For ScInW2O8 (P-3m1), I searched for the pressure that brings the lattice parameter a to 5.7873 Å ± 0.0070 Å. All runs used r2SCAN in the unnamed code. Calculations can be carried out at 0, 2, 4, 6 and 8 GPa and at no other setting.

The first run, at 0 GPa, gave 5.8360 Å.
So far the result is too high. It is known that pressure usually shortens the lattice parameters. On that basis I continued with 2 GPa, which gave 5.7918 Å.
The result lies within the tolerance of the target, so no further runs are needed.